### Finding the biaxial strain in the (001) plane that gives GeSn (Cm) a desired density

At which biaxial strain in the (001) plane does the density of GeSn (Cm) come to 6.605 g/cm³, within 0.004 g/cm³? We settle this by calculations with PET-OMat-S in UPET. Calculations are available only at the following settings: -1, -0.5, 0, +0.5 and +1 %.

We begin at 0 % and obtain 6.629 g/cm³. With the result too high, we can rely on a simple physical fact: stretching a crystal usually lowers its density. The setting that this suggests next is +1 %, and it gives 6.582 g/cm³.

A straight line through the last two runs reaches the target at about +0.51 %. The nearest available setting is +0.5 %, which gives 6.606 g/cm³. The result lies within the tolerance of the target value, so no further runs are needed.